The question is which of 10 crystals that contain lead has a transverse speed of sound of 3.2 km/s, to within 0.1 km/s. Candidates are calculated one after the other with MACE-MPA-0 in MACE.

The mean nearest-neighbour distance of every candidate is known from earlier calculations. The following table collects these values.

```
candidate,mean nearest-neighbour distance (Å)
Pb5SeS4 (R-3m),3.0228
Ge7Sn2Pb3 (P3m1),2.6290
BaSrPb2O6 (P4/mmm),2.3346
PtSnPbC (P3m1),2.3665
InPb2N (P6_3/mmc),2.7757
Zn3PbSe4 (Pm-3m),2.8118
SiGePb2O8 (Cmm2),1.9082
ZnBePb2As4 (I-42m),2.4270
Ba3Zr2PbO9 (P-3m1),2.3051
TiSnPb2O6 (Pmm2),2.0677
```

Earlier work on crystals that contain lead links the mean nearest-neighbour distance to the transverse speed of sound inversely. Where the mean nearest-neighbour distance is larger, the transverse speed of sound mostly falls. This guides the selection. The search starts with InPb2N, which gives 1.1 km/s. This result is too low. A crystal with a smaller mean nearest-neighbour distance is taken next. This is SiGePb2O8, with a mean nearest-neighbour distance of 1.9082 Å, and it gives 3.2 km/s. It meets the target of 3.2 km/s within the tolerance. The search ends after two runs.